For HfAsI (P3m1), I look for the biaxial strain in the (0001) plane at which the strain normal to the plane comes to 0.4 %, within 0.1 %, using PBE+D3(BJ) in GPAW 26.7.0. Keep in mind that the setup allows -2, -1, +1 and +2 % and nothing else.

I start at −2 % and get 0.7 %. So far the value comes out too high. I choose +1 % next because a crystal that is stretched in a plane usually gets thinner across it, and it gives −0.4 %. A straight line through the last two results points to about −1.2 %. I run −1 %, the closest setting available, and it gives 0.4 %. That result is close enough to 0.4 %, and the search ends after three runs.